**Films with (110) faces: locating a crystal with a chosen ionisation energy**

This search covers 9 films with (110) faces. We seek an ionisation energy of 5.69 eV within 0.20 eV. Each candidate is calculated in turn with vdW-DF-cx in SIESTA. All geometries had been optimized with PBEsol before this work.

The table lists the band gap of each candidate, taken from earlier calculations.

| candidate | crystal structure | film | band gap (eV) |
|---|---|---|---|
| Ge2N2O(110) | Cmc2_1 | 4.9 Å | 1.929 |
| SiGeO4(110) | C222_1 | 15.0 Å | 4.262 |
| ZrHfO4(110) | I4_1/a | 3.6 Å | 3.644 |
| Y2Sc3N5(110) | I4/mmm | 4.7 Å | 0.398 |
| Cs2SnCl6(110) | Fm-3m | 3.7 Å | 3.101 |
| SnPb4Se5(110) | I4/mmm | 12.1 Å | 0.786 |
| BaLi4P2(110) | I4_1/amd | 8.2 Å | 0.232 |
| HfSiO4(110) | F-43m | 8.7 Å | 0.825 |
| BPC2(110) | P222_1 | 14.3 Å | 0.430 |

The choice follows a trend from earlier results for films with (110) faces: where the band gap is larger, the ionisation energy is mostly higher.

The search begins with Y2Sc3N5(110), which gives 2.82 eV. Since the value is too low, we try Cs2SnCl6(110). Its band gap of 3.101 eV is larger. The result is 6.87 eV. By a straight line through the last two points, the target lies near a band gap of 2.313 eV. We take Ge2N2O(110), with 1.929 eV, and obtain 6.57 eV. This is too high, so a crystal with a smaller band gap is next: HfSiO4(110), with 0.825 eV. It gives 5.67 eV. This crystal matches the target of 5.69 eV. No further candidates are needed.